Finding a crystal with a given minimum direct gap among crystals of space group P2/m

This section identifies which of 12 crystals of space group P2/m has a minimum direct gap of 2.701 eV, within 0.080 eV. We calculated candidates one by one with PBE+D3(BJ) in VASP. The candidates and their formation energy, taken from earlier calculations, are given below.

| candidate | formation energy (eV/atom) |
|---|---|
| TaSbF8 | -2.7021 |
| LiBiH4O4 | -1.2061 |
| MgPb3I8 | -1.0320 |
| Al4Se3S3 | -0.9459 |
| InAgI4 | -0.6710 |
| TaSbCl8 | -1.1441 |
| CaMgCl4 | -2.2425 |
| TaSbBr8 | -0.9298 |
| GaCuCl4 | -0.8750 |
| Mo2Se3S | -0.7585 |
| MgZnI4 | -1.0611 |
| Al2PBrCl2 | -1.0677 |

We guided the choice by a trend seen in earlier results for crystals of space group P2/m. Those with a higher formation energy mostly show a smaller minimum direct gap.

We began with Mo2Se3S, which gives 1.107 eV.

The result falls short of the target. LiBiH4O4, with its lower formation energy of -1.2061 eV/atom, gives 2.661 eV.

LiBiH4O4 meets the target with 2.661 eV, after two runs.